## Memo: Debye temperature requirement and candidate selection among crystals that contain phosphorus

Using UPET with PET-OMAD-S, 10 crystals that contain phosphorus are screened one at a time for a Debye temperature of 466.9 K, within 10.0 K.

Known values of mean atomic mass for all candidates are given in the following table.

\begin{tabular}{lrr}
\hline
candidate & structure & mean atomic mass (u) \\
\hline
GaIn4Sb3AsP & Cm & 100 \\
Ga7Sb3AsP3 & R3 & 73 \\
Al8AsP7 & Cm & 32 \\
In4As3P & Pm & 89 \\
AlGa2As2P & Imm2 & 58 \\
Al4SbP3 & P-43m & 40 \\
GaInSbP3 & P3m1 & 67 \\
Al3In3P2N4 & P3m1 & 45 \\
P2Se & I4\_1/amd & 47 \\
Nb2AsP & Pmm2 & 73 \\
\hline
\end{tabular}

For crystals that contain phosphorus, earlier results link a higher mean atomic mass to a lower Debye temperature in most cases. The choice of candidates follows that trend.

Run 1: Nb2AsP, with 440.2 K.

Next, GaInSbP3, picked for its lower mean atomic mass of 67 u because the last value was too low. It returns 206.3 K.

Against expectation, GaInSbP3 lands further from the target. Mean atomic mass alone does not decide the outcome, and the search goes on. With the result too low, the search moves to Al4SbP3, whose mean atomic mass is 40 u, a lower value. It yields 412.5 K.

From the last two results, a linear estimate calls for a mean atomic mass of roughly 33 u. Next is Al8AsP7, with 32 u, returning 458.4 K.

That matches the target of 466.9 K, and the search ends after four runs.